At which uniaxial strain along z does the pressure of HfS2 (CdI2 type) reach -0.36 GPa, within 0.04 GPa? We answer this with PBEsol calculations in the unnamed code. The accessible settings are restricted to -3, -2.5, -2, -1.5, -1, +0.5, +1, +1.5, +2 and +2.5 %.

At -1 %, the result is 0.34 GPa. The result so far is too high. Given that stretching a crystal lowers the pressure in it, +2 % is run next and yields -0.48 GPa. From a straight line through the last two points, the target lies near +1.56 %. The run at +1.5 %, closest to it, yields -0.38 GPa. The result lies within tolerance, so the search stops after three runs.